The goal is the biaxial strain in the (001) plane that brings the volume per atom of WMoSi4 (C2/m) to 13.95 Å³, with a tolerance of 0.02 Å³. The runs use MACE-MPA-0 in MACE. Only the settings 0, +0.75, +1.5 and +2.25 % are available for runs.

A first run at 0 % returns 13.53 Å³. Because stretching a crystal usually gives it more volume, a result that is too low points to +1.5 % as the next setting. That run gives 13.81 Å³. From a linear estimate on the last two points, the target lies at about +2.25 %. The run at the nearest setting, +2.25 %, gives 13.95 Å³. The result matches the target of 13.95 Å³ within the tolerance, and the search stops after three runs.